Screening crystals that contain manganese for a target formation energy

Which of 15 crystals that contain manganese has a formation energy of -0.431 eV/atom, within 0.060 eV/atom? Runs with PBEsol in GPAW 26.7.0 test one candidate at a time. The mean atomic mass is already known for each candidate:

| candidate | structure | mean atomic mass (u) |
|---|---|---|
| Na2MnF6 | Fm-3m | 23.88 |
| MnO2 | rutile | 28.98 |
| SrMnNiAs2 | I-4m2 | 70.22 |
| MnAg2SnS4 | I-42m | 64.70 |
| Ti2MnRh | P4/mmm | 63.40 |
| Cs2MnTlCl6 | Fm-3m | 73.78 |
| NbMnFe4 | P-6m2 | 61.87 |
| MnP | Pnma | 42.96 |
| Mn2AsP | P-6m2 | 53.94 |
| MnSbS2Br | C2/m | 64.14 |
| Mn3Pt | P6_3/mmc | 89.97 |
| Mn3WSb4 | P2/m | 104.46 |
| Mn2ZnS3 | C2/c | 45.24 |
| NbMnAlCo | F-43m | 58.44 |
| MnCoAs4 | P2/m | 68.93 |

Among crystals that contain manganese, a higher mean atomic mass mostly goes with a higher formation energy, according to earlier results. We use this to choose the next candidate.

The first candidate, MnCoAs4, gives -0.319 eV/atom.

Above the target. Next candidate: MnAg2SnS4, with a lower mean atomic mass of 64.70 u. Result: -0.303 eV/atom.

The result for MnAg2SnS4 moved away from the target. This goes against the rule of thumb. So the mean atomic mass is not all that counts. The search goes on. A lower mean atomic mass is needed after this high result, and NbMnFe4, at 61.87 u, is calculated next, giving -0.046 eV/atom.

This step went away from the target, although the rule of thumb said otherwise. So the mean atomic mass does not explain everything. NbMnFe4 is set aside, and the search continues. Since the value lies above the target, we turn to Mn2AsP, whose mean atomic mass is lower at 53.94 u. It gives -0.346 eV/atom.

A straight line through the last two results puts the target at a mean atomic mass of about 51.69 u. Closest among those left is Mn2ZnS3 (45.24 u), which gives -0.450 eV/atom.

This crystal meets the target. The search is complete.